Runs with PET-OMat-S in UPET are used to find the biaxial strain in the (001) plane at which the strain normal to the plane of Mg2Zn3CdO6 (Pmmm) equals 0.56 % within 0.10 %. Calculations are available only at the following settings: -1.6, -0.8, +0.8 and +1.6 %.

The search begins at +0.8 %, with a result of -0.58 %. The value so far is too low. Since a crystal that is stretched in a plane usually gets thinner across it, the next run moves to -0.8 %, which gives 0.61 %. That falls within the tolerance, which ends the search. It took two runs in total.